For MgZn3Cd4O8 (Pm), I want the strain along [001] under uniaxial stress that puts the transverse strain at -0.976 %, within 0.100 %. The runs use r2SCAN in VASP. I can give results for -2.4, -1.2, +1.2 and +2.4 % only, since these are the settings at which runs are possible.

I start at -1.2 %, which gives 0.486 %. So far the result is too high, and a crystal that is stretched in one direction usually shrinks across it. I therefore tried +1.2 % next and got -0.478 %.

A straight line through the last two runs reaches the target at about +2.4 %. The nearest available setting is +2.4 %, which gives -0.956 %. This result is within the tolerance, which ends the search after three runs.